Calculations with HSE06 in VASP, one candidate at a time, are used to find which of 11 crystals that contain gallium has a minimum direct gap of 2.3 eV, within 0.2 eV. The structures were not relaxed with the same method: that step was done earlier with PBE. We already know the mean atomic mass of all candidates:

| candidate | structure | mean atomic mass (u) |
|---|---|---|
| Ga2AsP | Cm | 61 |
| Ga3BiP2 | I-4m2 | 80 |
| Ga3AlN4 | P3m1 | 37 |
| ScGaInN3 | P-3m1 | 45 |
| Sc3GaN4 | Pm-3m | 33 |
| GaF3 | R-3c | 32 |
| InGaZnO4 | R3m | 45 |
| AlGaO3 | R-3 | 29 |
| Ga2Cu2Se3S | C2 | 67 |
| Al4GaSb5 | R3m | 79 |
| YGaBN3 | P3m1 | 35 |

We can be guided by a trend seen before in crystals that contain gallium: those with a higher mean atomic mass mostly have a smaller minimum direct gap.

We start with GaF3. The calculation gives 7.1 eV. Too high. We therefore choose Al4GaSb5, whose mean atomic mass is higher (79 u), and find 1.3 eV. From a straight line through the last two results we estimate a mean atomic mass of 71 u. The nearest candidate left is Ga2Cu2Se3S, with 67 u, giving 1.3 eV. We are below the target, so we move to Ga2AsP, with a lower mean atomic mass of 61 u. Its result is 1.7 eV. The result is below the target. The next candidate should have a lower mean atomic mass, so we take ScGaInN3 (45 u) and obtain 2.3 eV. That matches the target of 2.3 eV, and the search is complete.